Minimum direct gap screening of crystals of space group P-3m1

We search 12 crystals of space group P-3m1 for a minimum direct gap of 2.970 eV within 0.090 eV, running LDA (VWN) in FLEUR MaX-R8.1 on one candidate after another. We relax all structures with PBEsol before these calculations.

The following table gives the mean atomic mass of every candidate.

| candidate | mean atomic mass (u) |
|---|---|
| Sc2InN3 | 41.13 |
| YGa2InO6 | 43.92 |
| Cd2HgF6 | 59.93 |
| CaMg2Bi2 | 101.33 |
| Ca3Sb2 | 72.75 |
| CdPb2Te2S | 135.68 |
| MgB2C2 | 13.99 |
| KTlBr2 | 100.82 |
| Sc2AlN3 | 26.49 |
| ScGaCu2O4 | 38.22 |
| Sc2GaN3 | 33.61 |
| ScAlCu2O4 | 32.88 |

Within crystals of space group P-3m1, a higher mean atomic mass mostly means a smaller minimum direct gap, as earlier results show. This trend steers the selection.

First, Sc2InN3 yields 2.015 eV. To raise the value, we pick a crystal with a lower mean atomic mass, MgB2C2 at 13.99 u. It gives 2.935 eV. This crystal fits the target of 2.970 eV, and the search stops here.